**Target minimum direct gap within crystals that contain silicon: candidate search**

The minimum direct gap is calculated with r2SCAN in the unnamed code for one candidate at a time, until one of 10 crystals that contain silicon gives 1.356 eV within 0.200 eV. Earlier calculations give the following values of formation energy for the candidates.

```
candidate          structure  formation energy (eV/atom)
SnSiO4                 F-43m                      -2.141
ZnSiP2                 I-42d                      -0.403
ZrSi3Ge2N8                Cc                      -0.898
HfSiO4                 F-43m                      -3.229
Si4GeC5                 P3m1                      -0.209
SiGeO4                 F-43m                      -2.304
TiSiO4                 F-43m                      -3.092
SiPbO3      cubic perovskite                      -1.961
SiO2                  P3_221                      -3.021
ZrSi4C5                 P3m1                      -0.205
```

Among crystals that contain silicon, a higher formation energy has mostly been found together with a smaller minimum direct gap in earlier calculations, and the search is guided accordingly. TiSiO4 is calculated first, giving 4.785 eV. Since the value is too high, ZnSiP2 is calculated next for its higher formation energy of -0.403 eV/atom. The result is 1.556 eV. This matches 1.356 eV within the tolerance, so the search is concluded with this crystal.